# How the shear strain between [010] and [100] was adjusted to set the mean nearest-neighbour distance of MnCoPd3Pt3 (Pmm2)

Our goal was a mean nearest-neighbour distance of 2.66 Å, within 0.01 Å, for MnCoPd3Pt3 (Pmm2). The question was which shear strain between [010] and [100] gave this, and we found out by calculation with PBE in VASP 6.6.1. We restricted ourselves to 0, +2.25, +4.5 and +6.75 %, because no calculations could be carried out at any other setting.

As a starting point we chose 0 %. The result was 2.74 Å. We had started at one end of the range, and the result there was already too high. Because no setting lay further out on that side, the search could only continue in the other direction. The next run used +4.5 % and returned 2.69 Å. A straight line through the last two runs reached the target at about +7.2 %. The nearest setting available was +6.75 %, which gave 2.66 Å. The value lay within the tolerance, and the search was complete after three runs.